### Searching films that contain gallium for a given ionisation energy

The runs below search 9 films that contain gallium for one whose ionisation energy is 5.7 eV, allowing 0.1 eV either way. Each run covers one candidate and uses PBE in CP2K 2026.2. The calculations use structures that had first been relaxed with PBEsol. The following table collects the band gap of the candidates, as found in earlier calculations.

```json
[
  {"candidate": "GaAl3N4(100)", "crystal structure": "Pmn2_1", "film": "7.8 Å", "band gap (eV)": 2.49},
  {"candidate": "GaAgTe2(110)", "crystal structure": "I-42d", "film": "8.9 Å", "band gap (eV)": 1.25},
  {"candidate": "ScAlGaN3(11-20)", "crystal structure": "P3m1", "film": "8.1 Å", "band gap (eV)": 1.84},
  {"candidate": "GaIn3As2P2(010)", "crystal structure": "Cm", "film": "8.3 Å", "band gap (eV)": 1.23},
  {"candidate": "Al3Ga2As3P2(11-20)", "crystal structure": "R3m", "film": "4.0 Å", "band gap (eV)": 1.88},
  {"candidate": "Ga2O3(0001)", "crystal structure": "–", "film": "9 Å, Ga at the surface", "band gap (eV)": 2.88},
  {"candidate": "AlGaInP3(11-20)", "crystal structure": "P3m1", "film": "9.9 Å", "band gap (eV)": 1.06},
  {"candidate": "AlGa3As2P2(010)", "crystal structure": "Cm", "film": "5.9 Å", "band gap (eV)": 0.31},
  {"candidate": "Al2GaInP4(11-20)", "crystal structure": "R3m", "film": "3.9 Å", "band gap (eV)": 2.10}
]
```

Earlier results for films that contain gallium show that those with a larger band gap mostly have a higher ionisation energy. This guides the choice of candidates. The search begins with ScAlGaN3(11-20), which gives 4.5 eV. The last result is too low, so a crystal with a larger band gap is next: GaAl3N4(100), whose band gap is 2.49 eV. It gives 5.7 eV. The search stops here, since this crystal is the one that was looked for.